The following runs, performed with MACE-MPA-0 in MACE, seek the pressure that brings the mean nearest-neighbour distance of LiLaCdP2 (Pmmm) to 2.607 Å, with a tolerance of 0.006 Å. Calculations are available only at the following settings: 0, 2.5, 5 and 10 GPa.

At 0 GPa, the initial calculation yields 2.624 Å. So far the result is too high. It is known that pressure usually brings the atoms closer together. The search therefore moves to 5 GPa, which yields 2.567 Å. A straight line through the last two runs reaches the target at about 1.5 GPa. The nearest available setting is 2.5 GPa, which gives 2.593 Å. Between the neighbouring settings 0 GPa and 2.5 GPa the result passes the target of 2.607 Å, but neither setting comes within the tolerance. The setting 2.5 GPa gives the closest value, 2.593 Å. Interpolating linearly, the target would be reached at roughly 1.4 GPa.